# A search among crystals of space group I-4m2 that contain tin for a wanted value of mean nearest-neighbour distance

Among 14 crystals of space group I-4m2 that contain tin, I looked for one with a mean nearest-neighbour distance of 2.506 Å (within 0.040 Å), calculating candidates one by one with PET-MAD-S 1.6 in UPET. Below, the candidates are listed with their mean atomic mass, known in advance.

```
candidate   mean atomic mass (u)
Si2Sn                         58
SrCaHgSn                     112
GaSn                          94
Si4Sn                         46
Ge5Sn                         80
TiSnO4                        38
SnBi2Te4                     150
SnSb2Te2S2                    97
Si2GeSnC2                     45
Sc2SnTe2S2                    75
SnAs2Te2S2                    84
SnBi2Te2S2                   122
Ge3SnPb2                     125
In2SnSe4                      95
```

Earlier results for crystals of space group I-4m2 that contain tin show that those with a higher mean atomic mass mostly also have a larger mean nearest-neighbour distance, and this is used to guide the choice of candidates. The calculation for SnAs2Te2S2, the first candidate, gives 2.711 Å. That is too high, so the next candidate should have a lower mean atomic mass: Si2Sn, at 58 u. It gave 2.494 Å. This crystal is therefore the one that was sought.